Progress on adjusting biaxial strain in the (10-10) plane to bring the volume per atom of GaN (wurtzite) to a target value

For GaN (wurtzite), the task is to tune the biaxial strain in the (10-10) plane until the volume per atom is 11.847 Å³, within 0.020 Å³. Each setting is calculated with PBE0 in the unnamed code. The calculations can be done at 0, +1, +2 and +3 % and at no other settings.

Our first calculation was done at 0 %. It gives 11.361 Å³. Our current value was too low. Physics helps here: stretching a crystal usually gives it more volume. That fixes the side of the next setting, +2 %, and the run there gave 11.679 Å³.

From a linear estimate through the last two points, the target lies near +3.1 %. We ran the closest available setting, +3 %, and obtained 11.841 Å³. That result falls inside the tolerance, and the search ends after three runs.